The question was which share of Se replaced by S brings the lattice parameter a of MoSe2 (single layer) to 3.292 Å, give or take 0.004 Å. I answered it with GFN1-xTB runs in tblite. The calculations can only be done at 0, 16.7, 50, 83.3 and 100 %, so those are the values to pick from.

I started at 16.7 %. That gave 3.348 Å. That is too high. One run doesn't tell which way to go, so I ran a second one at 0 %. It gave 3.365 Å. A linear estimate from the last two runs puts the target near 72 %. I used 83.3 %, the closest setting available. The result was 3.292 Å. This lies within the tolerance of the target. The search took three runs.